Using PBEsol in VASP, I looked for the pressure that brings the lattice parameter a of Cu2NF (P-4m2) to 2.7081 Å, to within 0.0080 Å. Keep in mind that we can run it at 0, 5, 10 and 15 GPa, and at no other setting.

The first run, at 0 GPa, gave 2.8748 Å. Up to now the value is too high. It is known that pressure usually shortens the lattice parameters. Following that, the search moves on to 10 GPa, where the result is 2.7619 Å.

Drawing a straight line through the last two results puts the target at roughly 14.8 GPa. The closest setting I could use was 15 GPa, and it gave 2.7123 Å. This result is close enough to 2.7081 Å, so no further runs are needed. The search took three runs in total.